# Finding the biaxial strain in the (0001) plane at which KBe2BO3F2 (R32) reaches a given minimum direct gap

For KBe2BO3F2 (R32), the biaxial strain in the (0001) plane is sought at which the minimum direct gap comes to 6.020 eV within 0.004 eV. The runs use PBE in GPAW 26.7.0. Calculations are available only at the following settings: -2.25, -1.5, -0.75 and 0 %.

The run at 0 % comes first and gives 6.065 eV.

Because the first setting lay at the limit of the range and the value came out too high, only one side is left to search. The run at -1.5 % gives 6.022 eV.

That meets the target: at -1.5 % the value is 6.022 eV, after two runs.